# Matching a set value of minimum optical phonon frequency in a screen of crystals of space group I4/mmm

It was to be determined which of 12 crystals of space group I4/mmm has a minimum optical phonon frequency of 122.3 cm⁻¹ within 3.0 cm⁻¹. Candidates were calculated one after the other using LAMMPS 22 Jul 2025 at the EAM level. The mean atomic mass was available for every candidate in advance and is tabulated below.

```
candidate  mean atomic mass (u)
Pt3W                     192.27
TaPd8                    114.70
Pd2Pt3                   159.62
TaW5Mo2                  161.51
Fe3Co2                    57.08
Fe4Pt                     83.69
FeNi2Pd                   69.91
TaAl3                     65.47
CuPd2                     92.13
TaW2                     182.88
FeCo2                     57.90
AlPd7                     96.49
```

Earlier results for crystals of space group I4/mmm show that those with a higher mean atomic mass mostly have a lower minimum optical phonon frequency. This is used to guide the choice of candidates.

1. For FeNi2Pd, calculated first, the result was 147.2 cm⁻¹.
2. A result above the target was obtained, so TaPd8 was selected, having a higher mean atomic mass of 114.70 u. The calculation gave 99.1 cm⁻¹.
3. A linear estimate from the last two results placed the target at a mean atomic mass of about 93.10 u. The nearest candidate left was CuPd2 (92.13 u), which gave 118.0 cm⁻¹.
4. Drawing a straight line through the previous two results pointed to a mean atomic mass of about 87.00 u. Among those left, Fe4Pt (83.69 u) was closest. Its result was 122.8 cm⁻¹.

The target of 122.3 cm⁻¹ is thus met within the tolerance, and the search is concluded after four runs.